**A target density among crystals of space group P6_3mc**

For 15 crystals of space group P6_3mc, the question is which one has a density of 6.504 g/cm³, give or take 0.200 g/cm³. The density of each candidate is calculated in turn with optB88-vdW in CP2K 2026.2. The mean atomic mass is already known for every candidate and is listed below.

| candidate | mean atomic mass (u) |
|---|---|
| NbAlC2 | 36.0 |
| SnS2 | 60.9 |
| MoTeSe | 100.8 |
| HfSiC2 | 57.6 |
| Al2SeS | 41.2 |
| GaInSe2 | 85.6 |
| WSe2 | 113.9 |
| ReTeS | 115.3 |
| ZrTeSe | 99.3 |
| TaAlC2 | 58.0 |
| TaSeS | 97.3 |
| MoN | 55.0 |
| Si2GeC | 35.2 |
| CdS | 72.2 |
| WTeS | 114.5 |

Among crystals of space group P6_3mc, a higher mean atomic mass has mostly gone with a higher density in earlier results, and the search uses this as a guide.

For ReTeS, the first candidate, the result is 8.846 g/cm³.

The result exceeds the target. Moving to a lower mean atomic mass, the next candidate is GaInSe2 (85.6 u), which gives 5.028 g/cm³.

By a linear estimate from the last two results, the target corresponds to a mean atomic mass of about 97.1 u. Among those left, TaSeS is nearest with 97.3 u. It gives 7.586 g/cm³.

The search closes here with no crystal found, after three runs. Expected range for mean atomic mass, from the results and the search rule: 85.6 u to 97.3 u. No candidate that is still untried lies within it. Closest result: 7.586 g/cm³, for TaSeS.